The lattice parameter a of Sr2ZrTiO6 (P4/mmm) as a function of pressure

Using PBEsol in the unnamed plane-wave code, we search for the pressure that gives Sr2ZrTiO6 (P4/mmm) a lattice parameter a of 4.0018 Å, within a tolerance of 0.0020 Å. Only the settings 0, 2, 4 and 6 GPa can actually be computed here.

At 0 GPa, the first result is 4.0312 Å. The current value is too high. From physics, pressure usually shortens the lattice parameters, so the search moves on to 2 GPa. The result is 4.0158 Å.

From a linear estimate, the target should lie near 3.8 GPa. The closest setting available is 4 GPa, giving 4.0012 Å. That is within the tolerance, so the search ends here after three runs.

The following table gathers the runs discussed above and keeps the order in which they were run.

| pressure (GPa) | a (Å) |
|---|---|
| 0 | 4.0312 |
| 2 | 4.0158 |
| 4 | 4.0012 |